The task was to find the biaxial strain in the (0001) plane that brought the band gap of ZnCdTe2 (R3m) to 0.69 eV, within 0.01 eV. Calculations were done with PBEsol in Quantum ESPRESSO 7.5. The available runs covered -4.5, -3, -1.5 and 0 % and no other settings.

A first run at −1.5 % gave 0.73 eV.
As the value was too high and the direction unclear, we made a second run at 0 %. The result was 0.74 eV.
The direction was wrong, so we turned to −3 % on the opposite side. This gave 0.69 eV.
It was within the tolerance, so the search stopped there.

The following table records each run in the sequence in which it was performed.

| strain (%) | band gap (eV) |
|---|---|
| −1.5 | 0.73 |
| 0 | 0.74 |
| −3 | 0.69 |